Which of 10 bismuth-doped crystals has a substitution energy of 1.854 eV, to within 0.300 eV? The substitution energy is obtained candidate by candidate from r2SCAN calculations in the unnamed plane-wave code.

Earlier calculations give the distance to the site's neighbours of each candidate, as listed in the following table.

```
candidate   crystal structure                      defect  mean distance to neighbours (Å)
Ag2GeS3                Cmc2_1  Bi-doped, cell of 36 atoms                            2.649
Cu2GeS3                  Imm2  Bi-doped, cell of 30 atoms                            2.661
Ga4GeSb2Se              I-42m  Bi-doped, cell of 40 atoms                            2.685
Ge2Sb2Te5                  Cm  Bi-doped, cell of 36 atoms                            3.150
CoNi2S4                spinel  Bi-doped, cell of 28 atoms                            2.567
Zr7HfN8                  C2/m  Bi-doped, cell of 32 atoms                            2.404
MnCd3Te4                 Pmm2  Bi-doped, cell of 32 atoms                            2.843
NbTe2                    C2/m  Bi-doped, cell of 27 atoms                            2.936
TaC                 rock salt  Bi-doped, cell of 54 atoms                            2.334
Mg2Cd3Se5               I-4m2  Bi-doped, cell of 50 atoms                            2.843
```

For bismuth-doped crystals, previous results show a lower substitution energy in most cases where the distance to the site's neighbours is larger. This relation directs the search. Bi-doped TaC is taken first and gives 7.520 eV. This is too high, so a crystal with a larger distance to the site's neighbours is taken next: Bi-doped MnCd3Te4, whose distance to the site's neighbours is 2.843 Å. It gives 2.045 eV. This crystal is therefore the one sought, and the search ends.